# Finding the thickness of a film with (11-20) faces that gives GaHgSbTe (R3m) a chosen ionisation energy

For GaHgSbTe (R3m), we search for the thickness of a film with (11-20) faces that brings the ionisation energy to 4.844 eV, allowing a deviation of 0.010 eV. All runs use MS0 in VASP 6.6.1. The atomic positions and cell shapes come from an earlier relaxation with r2SCAN. Only the following settings are available for runs: 4.4, 6.6, 8.9 and 11.1 Å.

Starting at 6.6 Å, we find 4.967 eV. We are above the target and do not yet know in which direction the value falls, so a second run is made at 4.4 Å. It yields 5.141 eV. We moved away from the target, so the next run is at 8.9 Å, on the opposite side. It gives 4.933 eV. Not far enough yet. The next setting along the same direction is 11.1 Å, and it gives 4.849 eV. Since this is within the tolerance, the search is finished after four runs.